The question is at which strain along [11-20] under uniaxial stress the volume per atom of MoP (WC type) reaches 13.99 Å³, within 0.01 Å³. We answer it with PBEsol calculations in the unnamed code. Keep in mind that the calculations are available at -3, -2, -1 and 0 % and at no other settings.

At 0 %, the result is 14.13 Å³. The current value is too high, and stretching a crystal usually gives it more volume. This points to -2 % as the next setting. The run gives 13.99 Å³. That meets the target within the tolerance, which ends the search after two runs.